The question was which of 10 crystals of space group Pmm2 that contain silicon has a shear modulus of 60.36 GPa, to within 1.00 GPa. I calculated the shear modulus for one candidate at a time with PET-OMat-S in UPET 0.3.1. The candidates' volumes per atom, from calculations done earlier, are set out in this table:

```
candidate   volume per atom (Å³)
RuMoSiGe                    14.1
La2Pt2SiGe                  22.9
ZrVSiGe                     16.5
NiPdSi2                     13.0
ZrTaSiGe                    17.6
Co2NiPtSi4                  12.3
ZnSiSbP                     23.5
Si5Sn3                      25.7
ZrNbSiGe                    17.7
NiPdSiGe                    13.9
```

For crystals of space group Pmm2 that contain silicon, previous results suggest that where the volume per atom is larger, the shear modulus is mostly lower. I let that guide the search.

For La2Pt2SiGe, the first candidate, the shear modulus came out as 22.57 GPa. Being below the target, this pointed towards a smaller volume per atom, so I took Co2NiPtSi4 next, with a volume per atom of 12.3 Å³, and got 60.75 GPa. This crystal fits the target, so no further candidates needed checking.